# Search over biaxial strain in the (001) plane for a target density in Cd4TeSeS2 (Cm)

At which biaxial strain in the (001) plane does the density of Cd4TeSeS2 (Cm) come to 5.62 g/cm³, within 0.01 g/cm³? We answer this with Stillinger-Weber runs in LAMMPS. The setup allows runs at -3, -2, -1 and 0 % and at no other settings.

The run at -1 % gives 5.48 g/cm³. We know that stretching a crystal usually lowers its density. With the value too low, the next setting is -3 %, and it returns 5.62 g/cm³. The result falls within the tolerance, and the search ends.